This search looks for the share of Se replaced by P that brings the gap between filled and empty levels of SiSeS (P1) to 1.50 eV. A deviation of up to 0.03 eV is accepted. All runs use HSE06@PBE in GPAW. The crystal structures were relaxed beforehand with PBEsol. Only the settings 0, 8.33, 12.5 and 25 % were available for the runs.

We begin at 25 %. The result is 1.31 eV. Since the first setting lies at one end of the range, a result that is too low leaves only one side open. The search moves to 12.5 %. This run gives 1.42 eV. Fitting a straight line to the last two runs points to about 3.4 %. We take 0 % as the nearest option. The result is 3.50 eV. The runs at 0 % and 12.5 % lie on opposite sides of the target. The next setting, 8.33 %, lies between them. It yields 1.50 eV. The result falls within the tolerance. In total, the search took four runs.